From a set of 13 crystals of two elements, a crystal with an effective hole mass of 0.596 mₑ, allowing a deviation of 0.050 mₑ, is to be found. Each candidate is calculated individually in Elk at the LDA level. Relaxed structures from PBEsol served as input for the calculations reported here. The minimum direct gap of each candidate, known from earlier calculations, is listed below.

```
candidate	structure	minimum direct gap (eV)
CdS	wurtzite	0.937
NaH	rock salt	4.376
AlN	wurtzite	4.200
Cu2O	Pn-3m	0.585
GeC	zinc blende	3.460
SiC	zinc blende	4.511
CaF2	fluorite	7.318
KI	CsCl type	3.485
ZrO2	fluorite	3.732
TiO2	fluorite	1.750
HfO2	fluorite	3.592
AlAs	zinc blende	1.768
BAs	zinc blende	3.254
```

Candidates are selected using a trend found in earlier results for crystals of two elements: those with a larger minimum direct gap mostly have a larger effective hole mass.

The calculation of Cu2O is carried out first and gives 0.351 mₑ. This result is below the target, so a crystal with a larger minimum direct gap is taken next: TiO2, whose minimum direct gap is 1.750 eV. It gives 0.576 mₑ. This is within the tolerance around the target of 0.596 mₑ, so this crystal is the one sought. The search is ended after two runs.